TiCo6Ge6 (P6/mmm): which share of Ge replaced by Si gave the volume per atom we were after

We wanted to find the share of Ge replaced by Si at which TiCo6Ge6 (P6/mmm) had a volume per atom of 11.60 Å³, give or take 0.05 Å³. For that we ran PBEsol in VASP 6.6.1. Only the settings 0, 33.3, 50, 83.3 and 100 % are admissible for the calculations.

Our first try was at 100 %, which came out at 11.39 Å³. That first run, at the outermost setting, gave a value that was too low. Nothing lay past it, so we went the other way to 83.3 %, and the result was 11.58 Å³. That fell inside the tolerance, and we were done after two runs.